Target: a pressure of 0.8 GPa for KZnF3 (cubic perovskite), within 0.1 GPa. The setting varied is uniaxial strain along z, and the pressure is calculated with PBE using the unnamed code. Only the following settings can be checked: -3, -2.4, -1.8, -1.2 and -0.6 %.

Starting at -0.6 % yields 0.4 GPa.

The value so far is too low. Since stretching a crystal lowers the pressure in it, the next run moves to -1.2 %, which gives 0.9 GPa.

The result meets the target (0.8 GPa) within tolerance. Search complete.

An exact value of 0.8 GPa would correspond to roughly -1.080 %, interpolated between runs.